Screening crystals of space group P3m1 for a given estimated Vickers hardness

Among 13 crystals of space group P3m1, a crystal with an estimated Vickers hardness of 4.0 GPa is sought, with a tolerance of 0.4 GPa. Each candidate is calculated in turn, using PET-OMat-S in UPET.

Earlier calculations provide the bulk modulus of the candidates. The following table summarises them.

```
candidate   bulk modulus (GPa)
Si4GeSn2C5               137.7
In3SbP2                   46.0
AlGaBAs3                  75.4
Al2BAs2P                  83.8
Al4SbAs3                  59.9
SiGe4Sn                   53.6
Al5GaAs3N3                92.5
In2AsP                    51.8
Ga5BAs6                   65.5
Si5SnC6                  183.2
Ga3InAs2N2                73.4
Ga3InN4                  146.8
Ga5InAs6                  56.2
```

Earlier results for crystals of space group P3m1 point to a relation between bulk modulus and estimated Vickers hardness. A higher bulk modulus mostly comes with a higher estimated Vickers hardness. The search is guided by this relation. The first candidate, Ga5BAs6, gives 6.1 GPa. Since the result lies above the target, a crystal with a lower bulk modulus is taken next: In2AsP, at 51.8 GPa, which gives 4.2 GPa. The target was 4.0 GPa, and this result lies within the tolerance. This crystal is therefore the one that was sought.